The biaxial strain in the (110) plane at which the volume per atom of GaAs (zinc blende) reaches 24.111 Å³, within 0.050 Å³, is sought here by calculations with MACE-MPA-0 in MACE. The settings considered here are restricted to -1.5, -0.75, 0, +0.75 and +1.5 %.

At -0.75 %, a value of 23.393 Å³ is obtained. It is known that stretching a crystal usually gives it more volume. With the current value too low, the calculation was therefore repeated at +0.75 %, which yielded 23.871 Å³. A linear estimate from the last two runs places the target near +1.50 %. The closest setting available is +1.5 %, and it yields 24.121 Å³. With this value, the target of 24.111 Å³ is met within the tolerance, so the search was ended after three runs.